Finding the pressure at which MgCdTe2 (P3m1) reaches a given band gap

Aim: find the pressure at which MgCdTe2 (P3m1) has a band gap of 2.71 eV (tolerance 0.03 eV). Method: GLLB-SC, run in GPAW 26.7.0. Before these runs the structures were relaxed with a different method, PBEsol. Calculations are limited to the settings 0, 2, 4 and 8 GPa.

Starting at 2 GPa gives 2.56 eV. Too low so far, and one run does not show which way to move. Second run at 4 GPa: 2.70 eV. This is close enough to 2.71 eV, so the search ends here, after two runs.